For MgPdTe4 (P2_1/c), the biaxial strain in the (010) plane is sought at which the density comes to 6.80 g/cm³, with a tolerance of 0.01 g/cm³. Each run uses PBEsol as implemented in VASP 6.6.1. The available runs are restricted to the settings -1, -0.5, 0, +0.5 and +1 %.

Starting at +1 %, the calculation returns 6.66 g/cm³.

The last value was too low. Because stretching a crystal usually lowers its density, the search continued at +0.5 %, where the value is 6.70 g/cm³.

The last step moved in the right direction but not far enough. The next run, at 0 %, goes further and gives 6.73 g/cm³.

Drawing a straight line through the two most recent results gives about -1.17 % for the target. The run at -1 %, the nearest available setting, gives 6.80 g/cm³.

This lies within the tolerance, and the search is complete after four runs.